### Which of the crystals of three elements has the wanted mean nearest-neighbour distance

The task is to find, among 11 crystals of three elements, one with a mean nearest-neighbour distance of 2.3971 Å, within 0.0400 Å. Candidates are calculated one by one with PBE+D3 in SIESTA 5.4.2. The table lists the mean atomic mass of each candidate, which is already known:

| candidate | mean atomic mass (u) |
|---|---|
| Ag2BrF (P4/nmm) | 78.66 |
| RbClO3 (R3m) | 33.78 |
| Hg6PbTe7 (R3m) | 164.57 |
| LiH2N (Pccn) | 5.74 |
| Mg2AsCl (R-3m) | 39.75 |
| LiZnN (half-Heusler) | 28.78 |
| Al2SbAs (P3m1) | 62.66 |
| Cd4SeS3 (Cm) | 78.10 |
| ZnGa2Te4 (Aem2) | 102.18 |
| CdPO3 (R3) | 38.28 |
| MgZnO2 (P3m1) | 30.42 |

Among crystals of three elements, those with a higher mean atomic mass mostly have a larger mean nearest-neighbour distance. We use this trend to choose the next candidate.

First comes LiH2N. The calculated mean nearest-neighbour distance is 1.3066 Å.

Below target. We move to a higher mean atomic mass and calculate ZnGa2Te4, at 102.18 u. This gives 2.6495 Å.

A linear estimate from the last two results points to a mean atomic mass of about 84.05 u. The closest candidate left is Ag2BrF, with 78.66 u. Its result is 2.3954 Å.

This crystal meets the target. No further candidates are needed.